# Finding one of the crystals of space group R3m that contain sulfur with the wanted minimum direct gap

The question for this part of the work was which of 16 crystals of space group R3m that contain sulfur reaches a minimum direct gap of 0.656 eV, within 0.070 eV. We answered it with PBE calculations in FLEUR, one candidate after another. Structural relaxation had already been carried out with PBEsol before these values were calculated. Below, each candidate appears with its mean atomic mass, which was available from the outset.

```
candidate,mean atomic mass (u)
CuInS2,61
CdPbSeS,108
Mg2Zn3Se2S3,50
Zn2TeS,73
Cd2SeS,84
Zn2SeS,60
Zn4PbS5,63
Pb5Te2Se2S,148
MgPbSeS,86
ZnHgS2,83
LiSbSO,44
KNbS3,46
Zn4CdS5,53
ZnCdSeS,72
ZnBeS2,35
BePbSeS,82
```

Since earlier work on crystals of space group R3m that contain sulfur found that a higher mean atomic mass usually accompanies a smaller minimum direct gap, the candidates were chosen with this in mind. Our starting point was Zn2TeS, for which the calculation gave 0.350 eV. With the value below the target, we moved to Zn4PbS5, whose mean atomic mass of 63 u is lower, and found 1.309 eV. The last two results, joined by a straight line, suggest a mean atomic mass of about 70 u. The nearest remaining candidate is ZnCdSeS (72 u), for which we found 0.674 eV. This is the crystal that was sought, so the search ended here after three runs.